Target strain normal to the plane for KLaRu2O6 (I-42m): scan of biaxial strain in the (001) plane

Which biaxial strain in the (001) plane gives KLaRu2O6 (I-42m) a strain normal to the plane of -0.5 % within 0.1 %? Runs with r2SCAN in VASP 6.6.1 answer this. Runs are possible only at -1.5, -0.75, +0.75 and +1.5 %.

At -0.75 % the value is 0.6 %.
The result is too high, and a crystal that is stretched in a plane usually gets thinner across it. The search therefore continues with +1.5 %, giving -1.0 %.
A straight line through the last two runs reaches the target at about +0.80 %. The nearest available setting, +0.75 %, gives -0.5 %.
That matches -0.5 % within tolerance, and the search stops here, after three runs.